Selection among films that contain aluminium by ionisation energy

The aim is to identify which of 10 films that contain aluminium has an ionisation energy of 5.6 eV, within 0.1 eV. The ionisation energy is calculated for one candidate at a time, using LDA in CP2K. Prior to these calculations, all structures were relaxed with PBEsol.

Earlier calculations provide the band gap for every candidate, as summarised in the following table.

| candidate | crystal structure | film | band gap (eV) |
|---|---|---|---|
| Al2Ga2InSb5(11-20) | R3m | 8.8 Å | 0.7 |
| Sc2Al2InN5(100) | C2/m | 17.6 Å | 0.4 |
| YScAlN3(11-20) | P3m1 | 8.0 Å | 0.6 |
| Al2In2AsN3(010) | Cm | 7.0 Å | 0.9 |
| AlGa2As3(11-20) | P3m1 | 4.0 Å | 1.6 |
| AlGa4P2N3(11-20) | R3m | 5.1 Å | 0.8 |
| Al3InN4(11-20) | P3m1 | 8.0 Å | 1.4 |
| AlBN2(010) | Pmc2_1 | 5.0 Å | 2.0 |
| AlHO2(010) | Pnma | 7.1 Å | 3.9 |
| AlGa2InSb4(11-20) | P3m1 | 6.6 Å | 0.5 |

The selection of candidates is guided by earlier results for films that contain aluminium, in which a larger band gap mostly goes with a higher ionisation energy.

For AlGa4P2N3(11-20), the first crystal considered, the calculation gives 5.4 eV.

The value lies below the target. The search therefore moves to Al3InN4(11-20), whose band gap of 1.4 eV is larger, and obtains 5.6 eV.

The value agrees with the target of 5.6 eV within the tolerance, so this crystal is the one being looked for.